A target formation energy among crystals that contain strontium

Calculations with vdW-DF-cx in SIESTA are run on 9 crystals that contain strontium in turn. The aim is a formation energy of -3.4789 eV/atom. The tolerance is 0.1000 eV/atom.

Earlier calculations provide the starting data. The table lists the volume per atom for each candidate.

| candidate | volume per atom (Å³) |
|---|---|
| Sr3CdFe2O6 (C2/m) | 13.90 |
| SrTiNi2Bi2 (R3m) | 22.23 |
| BaSr2CdFe2O6 (Cm) | 14.54 |
| Sr2PH (P3m1) | 28.88 |
| Sr3SeO2 (I4/mmm) | 22.26 |
| SrZr2PbO6 (P4/mmm) | 14.29 |
| BaSrRu2O6 (Amm2) | 12.63 |
| SrCuSb (P6_3/mmc) | 25.30 |
| Sr2TiTaO6 (P4/mmm) | 12.51 |

Earlier results cover crystals that contain strontium. They show that a larger volume per atom mostly comes with a higher formation energy. The workflow uses this to pick candidates. The search starts with BaSrRu2O6. The result is -1.9837 eV/atom. Since the value is too high, the next crystal needs a smaller volume per atom. Sr2TiTaO6 has a volume per atom of 12.51 Å³. Its calculated value is -3.4799 eV/atom. Its result matches the target of -3.4789 eV/atom within the tolerance. This crystal is the one sought.